The density of 14 crystals that contain selenium is not yet known. One with 4.00 g/cm³, within 0.10 g/cm³, is wanted. They are calculated one at a time with HSE06 in VASP 6.6.1. The mean atomic mass of each candidate is listed below. These values are already known.

| candidate | structure | mean atomic mass (u) |
|---|---|---|
| Ga4SeC2S | I-4 | 51.7 |
| MgSe | P4_2/mnm | 51.6 |
| Sr2HfSe4 | I4/mmm | 95.7 |
| Zn3Be2Se4S | R3m | 56.2 |
| MgCdSe2 | P-4m2 | 73.7 |
| Na3SbSe4 | I-43m | 63.3 |
| Mg5TeSe3S | Cm | 51.8 |
| MgAg2SnSe4 | I-42m | 84.3 |
| Ca2Mg4Se3S3 | P2/m | 42.5 |
| InCdAgSe3 | Cc | 95.3 |
| In2AgAsSe2 | I-4m2 | 95.1 |
| Mg4Se3S | P-43m | 45.8 |
| CdCuAgSiSe4 | I-4 | 78.5 |
| Zn2GaAgSe4 | I-42m | 78.0 |

Earlier results for crystals that contain selenium show that a higher mean atomic mass mostly goes with a higher density. This guides the choice among the candidates.

1. The search starts with CdCuAgSiSe4. The result is 5.38 g/cm³.
2. Since this exceeds the target, the search moves to a lower mean atomic mass. MgSe has 51.6 u and gives 3.13 g/cm³.
3. A straight line through the last two results reaches the target at a mean atomic mass near 62.0 u. The closest candidate still left is Na3SbSe4 (63.3 u), which gives 3.98 g/cm³.

Na3SbSe4 gives 3.98 g/cm³, which meets the target of 4.00 g/cm³. The search needed three runs.